At which biaxial strain in the (010) plane does the mean nearest-neighbour distance of FeNiPdPt (Pmmm) come to 2.6340 Å, within 0.0040 Å? To answer this, PBE calculations are run in GPAW at several settings. Runs are available only at the following settings: -3.6, -2.4, -1.2 and 0 %.

Starting at 0 %, the calculation returns 2.6613 Å. The current result is too high. Since stretching a crystal usually moves its atoms apart, the next setting is chosen on the side that corrects this, which is -2.4 %. It gives 2.6042 Å. The last two results define a straight line that reaches the target at about -1.1 %. Since the closest setting available is -1.2 %, the next run uses it and gives 2.6362 Å. This result is within the tolerance, so the search ends here.